At what pressure does the band gap of SnSeS (P3m1) reach 1.28 eV, to within 0.03 eV? We answer this with calculations using HSE06 in PySCF. The crystal structures used here had been relaxed beforehand with another method, PBE+D3(BJ). Only the settings 0, 1, 2, 3 and 4 GPa are open to calculation, so the search proceeds over this list alone.

Starting at 0 GPa, we find 1.36 eV. With the first setting taken from one end of the range, the value it gives is too high, and so the search can only continue in one direction. Moving on to 2 GPa, we obtain 1.14 eV. If the last two results are joined by a straight line, the target falls at about 0.7 GPa. We calculate at 1 GPa, the available setting nearest to it, and get 1.23 eV. Both neighbouring settings, 0 GPa and 1 GPa, miss the target of 1.28 eV, one from each side, and neither comes within the tolerance. We therefore take the closer, 1 GPa, with 1.23 eV. A linear estimate between the two results suggests that the target would be met at about 0.6 GPa, a setting not among those available.